I searched for the biaxial strain in the (100) plane that gives ZrGe3O8 (C222) a band gap of 4.882 eV, accepting a deviation of 0.008 eV. All runs used GLLB-SC with GPAW 26.7.0. Before these calculations, the structures were relaxed with a different method, PBEsol. Runs are possible at -3, -2, -1 and 0 % and at no other settings.

At −1 %, the calculation gives 4.789 eV. That is too low, and a single run does not show which way to go, so the next run was at 0 %. It gave 4.713 eV. A straight line through the last two runs reaches the target at about −2.2 %. The nearest available setting is −2 %, which gave 4.846 eV. Linearly, the target would be reached at about −2.5 %. The nearest setting available is −3 %, and it yields 4.880 eV. That is close enough to the target of 4.882 eV, and the search concludes after four runs.

All of the runs discussed so far are collected in the following table, in the sequence in which they were performed.

\begin{tabular}{lr}
\hline
strain (\%) & band gap (eV) \\
\hline
-1 & 4.789 \\
0 & 4.713 \\
-2 & 4.846 \\
-3 & 4.880 \\
\hline
\end{tabular}